For HfPd2 (I4/mmm), the thickness of a film with (110) faces giving a density of states near the Fermi level of 0.549 states/eV per atom, within 0.004 states/eV per atom, was sought. The runs used PBE in FLEUR MaX-R8.1. Runs were available for 4.8, 7.3, 9.7 and 12.1 Å, and only for these.

The first run, at 7.3 Å, gave 0.565 states/eV per atom. A second run was made at 12.1 Å, because the value was too high and one run did not show the direction. This run gave 0.536 states/eV per atom. The target lay between the results at 7.3 Å and 12.1 Å, so 9.7 Å, between them, was run next. It gave 0.546 states/eV per atom. At 9.7 Å the value was 0.546 states/eV per atom, close enough to 0.549 states/eV per atom to end the search.

All runs are collected in the table below, in the sequence in which they were performed.

| thickness (Å) | DOS within 0.2 eV of the Fermi level (states/eV per atom) |
|---|---|
| 7.3 | 0.565 |
| 12.1 | 0.536 |
| 9.7 | 0.546 |